To find the share of Pt replaced by Pd at which the density of CrPt3 (Cu3Au type) is 11.016 g/cm³, within 0.400 g/cm³, I ran a series of calculations with PBEsol in VASP. The settings open to us are 0, 33.3, 50, 83.3 and 100 %, and no other values can be run.

My starting point was 33.3 %, and the result there was 15.973 g/cm³. Since the result was too high and one point alone gives no direction, I added a run at 0 %, which came out at 18.395 g/cm³. The change went the wrong way, so I turned around and ran 50 %. That gave 14.741 g/cm³. This was in the right direction but still short, so I continued to 100 % and got 10.939 g/cm³. Since this lies within the tolerance, the search was complete after four runs. An interpolation between the runs puts exactly 11.016 g/cm³ at around 99.0 %.

Here are all the runs I just described, in the order I made them:

| share replaced (%) | density (g/cm³) |
|---|---|
| 33.3 | 15.973 |
| 0 | 18.395 |
| 50 | 14.741 |
| 100 | 10.939 |